**Transverse strain of FeRuBi2O6 (R3) as a function of strain along [0001] under uniaxial stress**

Runs with CHGNet 0.3.0 in the chgnet package are used to find the strain along [0001] under uniaxial stress at which FeRuBi2O6 (R3) reaches a transverse strain of 0.395 %. A deviation of up to 0.040 % is accepted. We can run at -1.6, -0.8, +0.8 and +1.6 %. No other settings are possible.

We start at +0.8 %. The result is -0.158 %.

The current value is too low. The next setting follows from physics, because a crystal that is stretched in one direction usually shrinks across it. We choose -1.6 %. It yields 0.392 %. This is within the tolerance of the target, 0.395 %. The search ends here, after two runs.